# Finding the biaxial strain in the (001) plane that gives Si6SnC (P-42m) a chosen volume per atom

The aim is to find the biaxial strain in the (001) plane at which Si6SnC (P-42m) has a volume per atom of 18.48 Å³, within 0.01 Å³. The runs use PBEsol in GPAW 26.7.0. Runs can be made at -1.5, -1, -0.5 and 0 % only.

The first run, at 0 %, gives 18.58 Å³. The last result was too high. In general, stretching a crystal usually gives it more volume. This led to -1 % as the next setting, with a result of 18.38 Å³. A straight line through the last two runs reaches the target at about -0.50 %. The nearest available setting is -0.5 %. It gives 18.48 Å³. This is within the tolerance, and the search ended.